## Searching crystals that contain oxygen for a target band gap

To find a crystal among 15 crystals that contain oxygen with a band gap of 1.4 eV to within 0.2 eV, sequential PBEsol+D3(BJ) calculations were carried out in VASP. The crystal structures had been relaxed with PBEsol before these calculations.

Each candidate is listed below together with its known mean atomic mass.

```
candidate	mean atomic mass (u)
LaSO (Cmce)	62.32
SiGeO4 (P321)	27.45
SnO2 (P3_121)	50.24
Ca3BiPO8 (R3m)	37.55
Cu2O (Pn-3m)	47.70
ZnCuO2 (Pmma)	40.23
Ca3SbPO8 (R3m)	30.84
Sr2CuO3 (Immm)	47.80
InCu3O2 (R-3m)	56.24
Ca3SiO (Imma)	32.86
MgZn4O5 (R3m)	36.58
CsHSO4 (P2_1/c)	32.85
InAu3O2 (Pmma)	122.95
Ca3AsPO8 (R3m)	27.24
Ga2O3 (C2/m)	37.49
```

Candidates were chosen according to earlier findings for crystals that contain oxygen, in which a higher mean atomic mass mostly accompanied a smaller band gap. The first candidate was SiGeO4, with a calculated band gap of 3.6 eV. As the result was too high, LaSO followed, with a higher mean atomic mass of 62.32 u. It gave 1.4 eV. This crystal was accordingly the one sought, and no further candidates were examined after two runs.